# A search for maximum zone-centre phonon frequency without LO shift among crystals of space group R3m

Target: a maximum zone-centre phonon frequency without LO shift of 257.94 cm⁻¹, within 20.00 cm⁻¹. Candidates: 9 crystals of space group R3m. Method: PET-MAD-S 1.6 in UPET, one calculation per candidate. The table below shows each candidate's volume per atom, as found in earlier calculations.

```
candidate  volume per atom (Å³)
GaIn6As7                  27.63
MgGaInO4                  11.59
In5SbAs3P                 29.07
ZrHfAl4C5                 11.92
HfVCN                     10.41
Ti4WC2N3                   9.89
Cd2Hg5S7                  25.93
GaBSbAs                   20.35
SiGe                      21.40
```

For crystals of space group R3m, earlier data suggest the volume per atom and the maximum zone-centre phonon frequency without LO shift mostly move in opposite directions: a larger volume per atom usually means a lower maximum zone-centre phonon frequency without LO shift. This steers the search. The first candidate is ZrHfAl4C5, with a maximum zone-centre phonon frequency without LO shift of 844.27 cm⁻¹. That is too high, so a crystal with a larger volume per atom is next: GaIn6As7, whose volume per atom is 27.63 Å³. It gives 252.15 cm⁻¹. This crystal meets the target, so the search is done.